The question is at which biaxial strain in the (111) plane the minimum direct gap of MgZnAl4O8 (F-43m) comes to 6.21 eV, within 0.02 eV. It was answered by calculations with HSE06@PBE using GPAW. Prior to these calculations, the structures were relaxed with PBEsol. No settings other than -0.75, 0, +0.75 and +1.5 % can be used in the calculations.

At 0 %, the first calculation yielded 6.38 eV.

The result exceeds the target. Since one run cannot indicate the direction, a further run was made at +0.75 %, which yielded 6.22 eV. The value agrees with the target of 6.21 eV within the tolerance, and the search was therefore stopped after two runs.